**Zn3CdS4 (P3m1): adjusting thickness of a film with (11-20) faces to reach a set band gap**

The question was at which thickness of a film with (11-20) faces the band gap of Zn3CdS4 (P3m1) reaches 2.714 eV, within 0.030 eV. We answered it with PBE calculations in VASP. Calculations could be set up at 3.9, 5.9, 7.8 and 9.8 Å and at no other settings.

The first run, at 5.9 Å, gave 2.357 eV.

Because the value was too low and one run gave no direction, we made a second run at 3.9 Å. It came out at 2.695 eV.

That result met the target of 2.714 eV, and no further runs were made.